At which shear strain between [0001] and [1-100] does the minimum direct gap of BN (P6_3/mmc) reach 5.01 eV, within 0.01 eV? We answer this with MS2 calculations in GPAW. The crystal structures had been relaxed beforehand with r2SCAN+rVV10. We can run calculations at 0, +1.5, +3 and +4.5 %, and at no other settings.

At 0 %, the starting point, the result is 5.09 eV. With the first run already at an end of the range and its value too high, there was just one direction left to go. Moving that way to +1.5 % gave 5.08 eV. The last step went the right way but not far enough, so we continue to +3 %. It gives 5.01 eV. That is within the tolerance, so the search stops here.

Here are all of the runs from this part, in the order in which they were made.

| strain (%) | minimum direct gap (eV) |
|---|---|
| 0 | 5.09 |
| 1.5 | 5.08 |
| 3 | 5.01 |